Task: find the biaxial strain in the (001) plane at which the in-plane stress of BiFeO3 (P4mm) reaches −1.77 GPa, within 0.30 GPa. Calculations use rev-vdW-DF2 in VASP. The search is confined to -1.6, -0.8, +0.8 and +1.6 %, since runs are possible at these settings only.

A first run at +0.8 % gives a value of 1.57 GPa. Status: the value is too high. It is known that more stretching needs more tensile stress. Setting −0.8 % lies on the side this indicates, and its result is −1.71 GPa. This agrees with the target within tolerance, which ends the search.